The task is to determine the pressure that brings the maximum zone-centre phonon frequency without LO shift of FeSi (P2_13) to 489.21 cm⁻¹ ± 1.00 cm⁻¹, by calculations with PBE in VASP. No setting other than 0, 2, 4, 6 and 8 GPa is available for a run.

At 0 GPa, the starting point, the result is 465.87 cm⁻¹. A value too low at the extreme setting leaves settings on one side only. Of these, 4 GPa comes next. Its result is 477.92 cm⁻¹. A straight line through the last two runs reaches the target at about 7.7 GPa. The nearest available setting is 8 GPa, which gives 489.39 cm⁻¹. This meets the tolerance. The search is complete.